This section asks which of 11 crystals of space group R3m reaches a maximum atomic spin moment of 3.88 μB, to within 0.08 μB. Candidates are calculated one by one with r2SCAN+rVV10 in VASP 6.6.1. The structures were not relaxed at the level used here. They were relaxed beforehand with PBEsol.

The table below lists the density of states near the Fermi level for each candidate. The values come from earlier calculations.

| candidate | DOS within 0.2 eV of the Fermi level (states/eV per atom) |
|---|---|
| CoNi2Cu | 0.9 |
| InFeO3 | 0.4 |
| AlFe4Pd2Bi | 0.4 |
| ZnCoTe2 | 0.5 |
| BiFeO3 | 0.3 |
| Co3Sn2TeSe | 0.5 |
| Co3PtRh | 0.9 |
| Ni2CuRu | 1.1 |
| CoNi2Ru | 1.1 |
| FeCoNi2 | 0.9 |
| ZnFeTe2 | 0.4 |

Earlier results for crystals of space group R3m show that those with a higher density of states near the Fermi level mostly have a smaller maximum atomic spin moment. This guides the choice of candidates.

ZnFeTe2 is calculated first. The result is 3.35 μB. Since the result is too low, BiFeO3 is chosen next for its lower density of states near the Fermi level of 0.3 states/eV per atom. It yields 3.88 μB. The result meets the target of 3.88 μB within the tolerance. This crystal is the one sought, and the search ends after two runs.